The aim is to find the pressure at which the lattice thermal conductivity at 300 K of MgAl2O4 (spinel) reaches 37.83 W/(m K), within 0.30 W/(m K). This is determined by a series of PBEsol calculations in VASP. Within this study, a crystal can be evaluated at 0, 1.5, 3 and 4.5 GPa only.

The initial setting is 1.5 GPa. This gives 36.04 W/(m K). This is below the target, and a single run does not show in which direction to move. A second run is therefore made at 4.5 GPa, giving 39.55 W/(m K). According to a linear estimate based on the last two runs, the target should be met at about 3.0 GPa. At 3 GPa, the nearest setting that can be used, the result is 37.80 W/(m K). This value satisfies the tolerance, and the search therefore ends.